To find the strain along [0001] under uniaxial stress at which Ce2HfO6 (P-3m1) has a volume per atom of 12.341 Å³ (within 0.008 Å³), I did a series of SevenNet-0+D3(BJ) runs with SevenNet. The calculations can only be run at -3, -2, -1 and 0 %.

Starting at -1 %, I obtained 12.403 Å³. Because stretching a crystal usually gives it more volume, a value that is too high tells you which side of the range to search. I therefore went to -2 % and got 12.363 Å³. Going by a straight line through the two most recent runs, the target should lie near -2.5 %. I used the nearest available setting, -3 %, which gave 12.325 Å³. So the search ends without a match. The target, 12.341 Å³, falls between the results for the neighbouring settings -3 % and -2 %, and neither is within the tolerance. The closest result is 12.325 Å³, for -3 %. On a straight line between the two, the target would be met at about -2.6 %.